Screening crystals that contain nitrogen for a target Young's modulus

The target is a Young's modulus of 227.2 GPa, within 10.0 GPa, among 12 crystals that contain nitrogen. The Young's modulus is obtained for one candidate at a time from MACE-MPA-0 calculations in MACE 0.3.16. Earlier calculations provide the volume per atom for each candidate, as given in the following table.

| candidate | volume per atom (Å³) |
|---|---|
| Hf2Nb3VN6 (P3m1) | 10.892 |
| Hf3CN (R32) | 14.367 |
| TiNbN2 (Fd-3m) | 10.188 |
| Zr3Ti3MoN7 (Cm) | 10.905 |
| AlGa3SbN3 (P3m1) | 15.396 |
| AlGa2As2N (Pm) | 18.817 |
| YSc3In2P5N (C2/m) | 19.104 |
| AlGa3In2N6 (Cm) | 12.840 |
| AlB4PN4 (R3m) | 7.943 |
| Ga2In3As3N2 (Cm) | 21.033 |
| TiInN2 (C2/m) | 11.427 |
| Zr5NbN6 (P-3m1) | 12.020 |

Among crystals that contain nitrogen, a larger volume per atom has mostly gone with a lower Young's modulus in earlier results, and the search makes use of this.

The search begins with AlGa3In2N6, which gives 195.7 GPa.

With the value too low, TiInN2 is chosen next for its smaller volume per atom of 11.427 Å³. Its result is 198.3 GPa.

As the value falls short of the target, the next candidate is chosen with a smaller volume per atom. This is TiNbN2 (10.188 Å³), which yields 335.1 GPa.

A straight line through the last two results puts the target at a volume per atom of about 11.165 Å³. Zr3Ti3MoN7 comes nearest among those left, at 10.905 Å³. It gives 282.3 GPa.

After four runs, no crystal satisfying the criterion has been found. The results obtained and the rule that directed the search indicate a volume per atom in the range from 10.905 Å³ to 11.427 Å³ for the wanted crystal. No candidate that has not yet been tried lies in this range. The nearest value recorded is 198.3 GPa, for TiInN2.